**Biaxial strain in the (11-20) plane needed to reach a target density in Al3CoCu (P3m1)**

Using PBEsol in VASP 6.6.1, we determine at which biaxial strain in the (11-20) plane the density of Al3CoCu (P3m1) comes to 4.953 g/cm³, within 0.010 g/cm³. Calculations are available only at the following settings: -2, -1, 0, +1 and +2 %.

The search starts at +1 %, and the value there is 4.815 g/cm³. The value so far is too low. Since stretching a crystal usually lowers its density, the next setting to try is 0 %, which gives 4.882 g/cm³. A linear estimate from the last two results puts the target near -1.1 %. We run the closest available setting, -1 %, and obtain 4.952 g/cm³. That result is close enough to the target of 4.953 g/cm³, and no further runs are needed.